Screening films with (100) faces by ionisation energy

Among 12 films with (100) faces, one with an ionisation energy of 5.802 eV is sought. The tolerance is 0.200 eV. Candidates are calculated one after the other with PBE in GPAW 26.7.0. Before these calculations, the structures had been relaxed with r2SCAN.

The band gap of every candidate is known from earlier calculations. It is listed below.

| candidate | crystal structure | film | band gap (eV) |
|---|---|---|---|
| AlInP2(100) | Pmn2_1 | 4.0 Å | 2.13 |
| AlGa2SbAs2(100) | I-4m2 | 8.2 Å | 0.78 |
| ScTaO4(100) | I-4m2 | 7.8 Å | 3.38 |
| SnPbTeSe(100) | P4/nmm | 6.6 Å | 0.33 |
| CdHgS2(100) | Pmn2_1 | 6.3 Å | 1.68 |
| AlGa2N3(100) | Imm2 | 4.7 Å | 1.38 |
| SnO2(100) | Pbcn | 4.7 Å | 1.40 |
| ZrHfO4(100) | Cmmm | 13.7 Å | 3.71 |
| RbO(100) | Immm | 12.5 Å | 0.91 |
| SiGeO4(100) | P2_1 | 13.0 Å | 1.38 |
| KMgBi(100) | P4/nmm | 12.2 Å | 0.44 |
| In3As2N(100) | I-4m2 | 4.1 Å | 0.30 |

Earlier results cover films with (100) faces. In them, a higher ionisation energy usually accompanies a larger band gap. That trend guides which candidate comes next.

The first candidate is RbO(100). Its ionisation energy comes out at 1.943 eV. The result is too low. Next comes ScTaO4(100), with a larger band gap of 3.38 eV. Its value is 7.083 eV. That is too high. The next candidate has a smaller band gap. It is AlInP2(100), with a band gap of 2.13 eV. It gives 5.643 eV. This is the crystal sought. The search is complete.